The biaxial strain in the (001) plane at which RuO2 (rutile) reaches a target volume per atom

For RuO2 (rutile), we search for the biaxial strain in the (001) plane that gives a volume per atom of 10.651 Å³ within 0.020 Å³. The calculations use r2SCAN in the unnamed code. Calculations are possible at 0, +1, +2 and +3 % and at no intermediate or further settings.

At 0 %, the first run yields 10.390 Å³.

So far the result is too low, and stretching a crystal usually gives it more volume. The search therefore continues with +1 % and obtains 10.522 Å³.

From a linear estimate through the last two runs, the target lies at about +2.0 %. The closest setting we can use is +2 %, which gives 10.651 Å³.

The result of 10.651 Å³ at +2 % satisfies the target, and we end the search after three runs.

The following table gathers all runs from this section in the order of their execution.

| strain (%) | volume per atom (Å³) |
|---|---|
| 0 | 10.390 |
| 1 | 10.522 |
| 2 | 10.651 |